We now seek, among 9 crystals that contain cobalt, a crystal with a mean nearest-neighbour distance of 2.402 Å, allowing 0.006 Å. The mean nearest-neighbour distance is obtained with LDA in Quantum ESPRESSO 7.5 for one candidate after another. The mean atomic mass is already known for all candidates. It is listed in the following table.

| candidate | mean atomic mass (u) |
|---|---|
| CoNi2Cu (Cmmm) | 60.0 |
| Ga2Fe4Co (R-3m) | 60.3 |
| Co2Ni2Cu (R3m) | 59.8 |
| FeCo2Si (Heusler) | 50.4 |
| CoTe2 (Pnnm) | 104.7 |
| CaTaCo5Ni5 (Cmm2) | 67.4 |
| La2Co3Cu3 (Pmmm) | 80.7 |
| Fe2Co (Cmmm) | 56.9 |
| ZrCo6Ge6 (P6/mmm) | 67.7 |

Among crystals that contain cobalt, a higher mean atomic mass has mostly gone together with a larger mean nearest-neighbour distance in earlier results, and the search makes use of this. First we calculate FeCo2Si, which gives 2.376 Å. To bring the value up, we move to a higher mean atomic mass and take Fe2Co, at 56.9 u. The calculation gives 2.396 Å. Since the result is within the tolerance, the search has found its crystal.